For AlAgO2 (R-3m), the share of Al replaced by Sc is sought at which the refractive index at 193 nm equals 0.97 to within 0.03. The runs use r2SCAN+rVV10 in VASP 6.6.1. The structures entering these calculations are those obtained earlier by relaxation with r2SCAN. Calculations can be done at 0, 33.3, 66.7 and 100 % and at no other setting.

At 33.3 %, the first run gives 1.15.

With the value too high and the direction unknown after one run, the next run is at 0 %. It yields 0.95.

With this value the target of 0.97 is met, and no further run is needed.